## Finding the biaxial strain in the (0001) plane that gives GeSiC2 (P-6m2) a wanted minimum direct gap

The aim is to find the biaxial strain in the (0001) plane at which GeSiC2 (P-6m2) has a minimum direct gap of 1.62 eV, to within 0.01 eV. Runs are made with LDA in GPAW 26.7.0. The calculations are limited to -0.75, 0, +0.75 and +1.5 %, and no other settings are possible.

A first calculation at +0.75 % gives 1.49 eV. This is too low, and one run does not show which way to go, so a second run is made at +1.5 %. It gives 1.43 eV.

A linear estimate through the two latest runs points to about −0.88 %. Taking the nearest setting, −0.75 %, we obtain 1.62 eV. With this, the target 1.62 eV is met within the tolerance. The search is complete.